The search covers 12 crystals of space group P-6m2. Target: a density of 6.694 g/cm³, within 0.300 g/cm³. Each run is one SevenNet-0 calculation in SevenNet 0.13.0 for one candidate.

Known in advance: the mean atomic mass of each candidate. Here it is:

```
candidate   mean atomic mass (u)
Gd2GaAu2Sb                   150
Ba2AuPtAs2                   136
MnCo3                         58
Ni2SeS                        57
SiGeO4                        27
Co3Cu5Ru2                     70
TiMoC2                        42
MgPbSeS                       86
NbIr6Mo                      168
Cu6PtIr3                     115
Co3Ru                         69
Ta2CO                         97
```

Among crystals of space group P-6m2, earlier results link mean atomic mass and density: those with a higher mean atomic mass mostly have a higher density. This helps us pick. We start with Gd2GaAu2Sb. The result is 10.665 g/cm³. The result is above the target. Next: a crystal with a lower mean atomic mass, namely Ta2CO (97 u). Result: 14.349 g/cm³. The result for Ta2CO moved away from the target. This goes against the rule of thumb. So mean atomic mass is not all that counts. The search goes on. Since the result is too high, we choose a crystal with a lower mean atomic mass. This is SiGeO4, at 27 u. Its result is 2.381 g/cm³. A straight line through the last two results reaches the target at a mean atomic mass near 52 u. The closest candidate still left is Ni2SeS (57 u), which gives 6.739 g/cm³. That matches the target. The search stops here.